Calculations with LDA (CP2K 2026.2) were used to establish which biaxial strain in the (11-20) plane brings the density of La2O3 (P-3m1) to 6.710 g/cm³, with a tolerance of 0.010 g/cm³. At -2, -1, 0, +1 and +2 %, and at no other setting, runs could be performed.

Starting at 0 %, the calculation yields 6.843 g/cm³. Given that stretching a crystal usually lowers its density, and that the value so far is too high, the next setting is +1 %. It gives 6.774 g/cm³. A linear estimate from the last two points puts the target near +1.9 %, so the next run is at +2 %, the closest available setting. It yields 6.707 g/cm³. With 6.707 g/cm³ at +2 %, the target is met after three runs.

All runs described above are listed below in the order in which they were made.

```
strain (%)  density (g/cm³)
0                     6.843
1                     6.774
2                     6.707
```